The task is to find the share of Sb replaced by As that gives Al2GaInSb4 (Pm) an estimated Vickers hardness of 4.67 GPa. The result may differ from the target by 0.05 GPa. Each run uses PET-OMat-S in UPET. We can run calculations at the following settings only: 0, 25, 50 and 75 %.

The search starts at 50 %. The result is 4.37 GPa. The result is below the target. A single run gives no direction. So a second run follows at 0 %, and it gives 3.66 GPa. A straight line through the last two runs reaches the target at about 71 %. The nearest available setting is 75 %. It gives 4.65 GPa. That meets the target of 4.67 GPa. No further runs are needed.